At which biaxial strain in the (0001) plane does the maximum atomic spin moment of Al7Co2Ni2Cu4 (P3m1) reach 1.46 μB, within 0.01 μB? I answer this question with PBE calculations in VASP. For this question, I am limited to -3.6, -2.4, -1.2 and 0 %.

A run at 0 % comes first, and it yields 1.50 μB.

At the extreme setting I started from, the result was too high. With just one direction left open, -2.4 % is next, and it gives 1.41 μB.

A straight line through the last two runs reaches the target at about -1.1 %. The nearest setting available is -1.2 %, which gives 1.45 μB.

That is close enough to the target of 1.46 μB, and I stop after three runs.